Picking a crystal by electron affinity from films with (001) faces

Among 8 films with (001) faces, I want the one whose electron affinity comes to 3.6 eV within 0.1 eV. The electron affinity is calculated with PBE in Quantum ESPRESSO 7.5, candidate by candidate. I did not relax the structures with the method used for these numbers. They were relaxed with PBEsol first.

For each candidate the band gap is already known from earlier calculations, as follows.

```
candidate     crystal structure                     film  band gap (eV)
Ge(001)                 diamond         10.0 Å, H-capped            1.1
LiCl(001)             rock salt                   12.8 Å            5.9
SrH2(001)                     –   14 Å, H at the surface            3.0
LiAlO2(001)            P4_12_12                   11.0 Å            3.9
LiMgN(001)                 Pnma                   12.5 Å            0.5
SnSO(001)                 P2_13                   11.5 Å            1.1
Sr4H7Br(001)                  –  14 Å, Br at the surface            3.3
ZnO(001)              rock salt                   17.1 Å            0.9
```

I go by a trend from earlier results for films with (001) faces: the ones with a larger band gap mostly have a smaller electron affinity.

I start with Sr4H7Br(001): 2.6 eV. The result is too low. Next is Ge(001), with a band gap of 1.1 eV, which is smaller. It gives 3.6 eV. This is the crystal I was looking for, and the search ends after two runs.